The task is to find, among 12 films with (110) faces that contain oxygen, one with an electron affinity of 3.57 eV within 0.10 eV. Candidates are calculated one after another using PBE in the unnamed code.

For each candidate the mean nearest-neighbour distance is known from earlier work, and the values are shown below.

```
candidate,crystal structure,film,mean nearest-neighbour distance (Å)
MgZn2CdO4(110),Amm2,7.7 Å,1.9389
Na5La3Lu2O10(110),–,"8 Å, Lu at the surface",2.2333
HfSnO4(110),I4_1/amd,9.6 Å,1.9997
SnO2(110),rutile,10.2 Å,2.0465
SiO2(110),C222_1,4.4 Å,1.6382
Ba2ZnMoO6(110),Fm-3m,11.6 Å,2.0994
Na5La3Dy2O10(110),–,"8 Å, Dy at the surface",2.2535
Ba2YNbO6(110),Fm-3m,6.0 Å,2.1200
CaO(110),rock salt,13.7 Å,2.3196
CaZn2CdO4(110),–,"9 Å, Ca at the surface",2.1846
MgO(110),rock salt,9.0 Å,2.0468
V2Cd2O7(110),C2/m,11.1 Å,1.8148
```

Previous work on films with (110) faces that contain oxygen shows that a larger mean nearest-neighbour distance mostly comes with a smaller electron affinity, which gives us a sensible order in which to try the candidates.

1. For HfSnO4(110), the first candidate, the calculated electron affinity is 5.24 eV.
2. Too high. A larger mean nearest-neighbour distance should help, so Na5La3Lu2O10(110) is next, with a mean nearest-neighbour distance of 2.2333 Å. It gives 2.30 eV.
3. A linear estimate from the last two results suggests a mean nearest-neighbour distance of about 2.1324 Å. Among those left, Ba2YNbO6(110) is nearest, with 2.1200 Å. Its result is 2.71 eV.
4. Too low. A smaller mean nearest-neighbour distance should help, so SnO2(110) is next, with a mean nearest-neighbour distance of 2.0465 Å. It gives 6.53 eV.
5. A straight line through the last two results puts the target at a mean nearest-neighbour distance of about 2.1035 Å. Of the remaining candidates, Ba2ZnMoO6(110) comes nearest (2.0994 Å), and it gives 3.48 eV.

The target of 3.57 eV is met within the tolerance, so this is the crystal we wanted.